The task is to find the biaxial strain in the (10-10) plane at which BaAgAs (P6_3/mmc) has a volume per atom of 26.4 Å³. A deviation of 0.1 Å³ is allowed. Each run uses PBEsol in ABINIT 10.8.3. Only a fixed set of settings is available. These are -3, -1.5, 0, +1.5 and +3 %.

We begin with -3 %. This gives 25.8 Å³. Our value is too low. It is known that stretching a crystal usually gives it more volume. This points to 0 % as the next setting. With 0 %, the value is 26.9 Å³. Draw a straight line through the last two results. It meets the target near -1.4 %. The closest setting we can use is -1.5 %, which gives 26.4 Å³. The result agrees with 26.4 Å³ within the tolerance. The search ends after three runs.